Identification of a crystal with a target volume per atom among crystals that contain tungsten

The aim was to find which of 15 crystals that contain tungsten has a volume per atom of 18.838 Å³ to within 0.300 Å³. Candidates were calculated one after another with MACE at the MACE-MPA-0 level. The mean atomic mass of each candidate, which is already known, is listed in the following table.

```
candidate    structure  mean atomic mass (u)
ZrNb2WN4            Cm                  64.6
TiCr2WC2          P4mm                  60.0
Nb3W4             C2/m                 144.9
Ti6TaWC8          P2/m                  46.8
TiWC2            P-6m2                  63.9
TiW4              C2/m                 156.6
TiAlWC             R3m                  67.7
Co4WMo           F-43m                  85.9
HfWSi             I4mm                 130.1
W2MoS9            Cmmm                  62.7
Hf2Ti2WN5         Imm2                  70.7
ZrW2       cubic Laves                 153.0
Ta3W4             I4mm                 182.6
WMoB2           I4_1md                  75.4
TaCrWAsP2           Cm                  92.3
```

For crystals that contain tungsten, earlier results indicate that the volume per atom is mostly larger when the mean atomic mass is higher. This relation was applied in selecting the candidates. The calculation for Co4WMo, chosen as the first candidate, yielded 12.000 Å³. The value being below the target, the next candidate was ZrW2, which has a higher mean atomic mass (153.0 u). It gave 18.816 Å³. Agreement within the tolerance was thereby obtained, and the search among the crystals was ended after two runs.